Selecting from crystals of space group Immm by bulk modulus

Our task is to find, among 12 crystals of space group Immm, a crystal with a bulk modulus of 297.4 GPa, within 4.0 GPa. Each candidate is calculated in turn with SevenNet-l3i5, using SevenNet.

Each candidate's volume per atom is already available from earlier calculations, and the table below sets these values out.

\begin{tabular}{lr}
\hline
candidate & volume per atom (Å³) \\
\hline
YCr2B6 & 9.203 \\
Zr2GeSnO8 & 12.261 \\
Zr3GeO8 & 12.395 \\
Ti2CrN3 & 9.340 \\
SiGeSn2O8 & 10.650 \\
Mg3ZnF8 & 11.540 \\
CoPt2Si6 & 14.830 \\
RuSi3O8 & 8.849 \\
Co3Ni2Si10 & 12.947 \\
TiSiSn2O8 & 10.931 \\
Zr2Hf3N5 & 11.894 \\
Al6NiRh2Ru3 & 13.335 \\
\hline
\end{tabular}

Earlier results for crystals of space group Immm show that those with a larger volume per atom mostly have a lower bulk modulus, and this guides our choice among the candidates.

Beginning with Zr2GeSnO8, we find a bulk modulus of 190.6 GPa. Since the value is too low, the search turns to a smaller volume per atom, choosing RuSi3O8 (8.849 Å³). It gives 298.9 GPa. The result lies close enough to the target of 297.4 GPa, and this crystal is therefore the one sought.